The strain normal to the plane of HfGe2 (Cmcm) is to be brought to 0.3 %, within 0.1 %, by adjusting the biaxial strain in the (001) plane. Each run is an r2SCAN calculation in VASP. The available runs are limited to the settings -1, -0.5, +0.5 and +1 %.

The initial run is made at -1 % and gives 0.6 %.

The last value was too high, and a crystal that is stretched in a plane usually gets thinner across it. Accordingly, -0.5 % is tried next and yields 0.3 %. That result lies within the tolerance, and the search is complete.